## MgZnO2 (P4/mmm): finding the biaxial strain in the (001) plane for a given minimum direct gap

The task is to find the biaxial strain in the (001) plane at which MgZnO2 (P4/mmm) has a minimum direct gap of 2.42 eV, within 0.01 eV. The runs use PBE in CP2K 2026.2. The calculations can be done at 0, +1, +2 and +3 % and at no other setting.

The first run is at 0 %. It gives 2.52 eV.

A value that is too high at an end setting leaves one direction open. The search takes that direction. +1 % gives 2.42 eV. The result is close enough to the target 2.42 eV. No further run is needed.